The task: find among 11 crystals of space group R3m one whose band gap is 0.485 eV, within 0.100 eV. I worked through the candidates one at a time with LDA in ABINIT. The structures themselves come from an earlier relaxation with r2SCAN. The mean atomic mass is already known for all candidates, as listed here:

| candidate | mean atomic mass (u) |
|---|---|
| Ga2SbP | 73.0 |
| TiSiC2 | 25.0 |
| RbIO3 | 52.1 |
| In2SbP | 95.6 |
| RbO3F | 30.5 |
| HfSiC2 | 57.6 |
| ZrSiC2 | 35.8 |
| KBrO3 | 33.4 |
| Cs2SnI3Br3 | 111.7 |
| Cs2CdSeSO6 | 53.2 |
| K2BrClO6 | 29.0 |

In earlier results for crystals of space group R3m, a higher mean atomic mass is mostly paired with a smaller band gap. I used that pattern to decide which candidate to try.

I started with Cs2CdSeSO6, which gives 2.991 eV.

Since the value is too high, I chose Cs2SnI3Br3, with a mean atomic mass of 111.7 u, which is higher. The result is 0.470 eV.

With this, the search is over: this crystal is the one I was after.